# Target static permittivity for AlN (zinc blende): search over the share of Al replaced by Sc

For AlN (zinc blende), the share of Al replaced by Sc is to be found at which the static permittivity comes to 13.2, with a tolerance of 0.2. The runs are done with PBEsol in Quantum ESPRESSO. Runs can be performed at the following settings only: 0, 25, 50, 75 and 100 %.

The search is started at 25 %, where 9.8 results. This is too low, and with one run it is not yet known which way to go. A second run is made at 50 %, giving 11.0.

The last two runs are joined by a straight line, which meets the target at about 96 %. The nearest setting, 100 %, gives 13.2. With this, the target of 13.2 is met within the tolerance, and the search is ended.